EAM calculations in LAMMPS locate the biaxial strain in the (0001) plane that gives ZrTi2 (P6/mmm) a maximum zone-centre phonon frequency without LO shift of 260 cm⁻¹, within 1 cm⁻¹. The setup permits calculations at 0, +0.5, +1 and +1.5 % and at no other settings.

A first calculation at +1.5 % returns 254 cm⁻¹.

The first run takes the outermost setting and undershoots the target. With settings available on one side only, +1 % comes next and produces 260 cm⁻¹.

This is close enough to 260 cm⁻¹ to meet the tolerance, so no further runs follow.